**Determination of the strain along [110] under uniaxial stress at which Ba2SnPbO6 (P4/mmm) attains a target uniaxial stress**

The aim was to find the strain along [110] under uniaxial stress for which the uniaxial stress of Ba2SnPbO6 (P4/mmm) equals -1.02 GPa to within 0.20 GPa. To this end, PBEsol calculations were run with VASP 6.6.1. Only the settings -1, -0.5, +0.5 and +1 % can be used for the runs.

Initially, +0.5 % was used, and 1.09 GPa was obtained. So far the result is too high. It is known that more stretching needs more tensile stress. Accordingly, -1 % is chosen as the next setting, and -2.35 GPa is obtained.

Drawing a straight line through the last two points yields about -0.42 % for the target. The next run was therefore performed at -0.5 %, giving -1.15 GPa. This lies within the tolerance, and the search is ended.